Searching films with (11-20) faces for a crystal with a given surface energy

This report follows a search among 12 films with (11-20) faces. The target is a surface energy of 0.535 J/m² within 0.070 J/m², and we calculate each candidate with PBE in VASP. The following table collects the mean nearest-neighbour distance of the candidates from earlier calculations.

```
candidate         crystal structure    film  mean nearest-neighbour distance (Å)
NaCaLaI6(11-20)                P312  15.9 Å                                3.112
GeSn2Pb(11-20)                 P3m1   9.2 Å                                2.763
AlGaSbAs(11-20)                 R3m  10.6 Å                                2.525
ScAlN2(11-20)                  R-3m   6.1 Å                                1.938
SiSnC2(11-20)                  P3m1   6.7 Å                                1.938
ZnCuSe2(11-20)                  R3m   7.9 Å                                2.362
CdMoSnO6(11-20)                P312  10.7 Å                                1.933
Ta2AsP(11-20)                 P-6m2   5.0 Å                                2.549
In3NiAg(11-20)                 P3m1   7.0 Å                                2.719
YCuTeO(11-20)                  P3m1   4.0 Å                                2.201
Ge4SnTe4S(11-20)                R3m   6.3 Å                                2.654
Pb3TeSeS(11-20)                P3m1   6.6 Å                                2.794
```

Earlier results for films with (11-20) faces show that those with a larger mean nearest-neighbour distance mostly have a lower surface energy, and this guides the choice.

1. Our first calculation, for Pb3TeSeS(11-20), yields a surface energy of 0.377 J/m².
2. The result is too low, so we move to a crystal with a smaller mean nearest-neighbour distance: In3NiAg(11-20), with 2.719 Å. It gives 0.583 J/m².

This is the crystal in question, and the search ends after two runs.